Finding the pressure that gives SrO (rock salt) a chosen bulk modulus

The goal is a bulk modulus of 146.0 GPa for SrO (rock salt), with a tolerance of 3.0 GPa. We vary the pressure and calculate each case with PBEsol in VASP. Not every setting can be computed. The runs are limited to 0, 3, 6, 9 and 12 GPa.

The first run, at 0 GPa, gives 93.8 GPa. The opening run, at one extreme of the settings, fell short of the target. Because of this, only settings on one side are left. We try 3 GPa next and obtain 107.2 GPa. A straight line through the last two runs reaches the target at about 11.7 GPa. The nearest available setting is 12 GPa, which gives 145.9 GPa. This meets the target of 146.0 GPa within the tolerance. The search took three runs.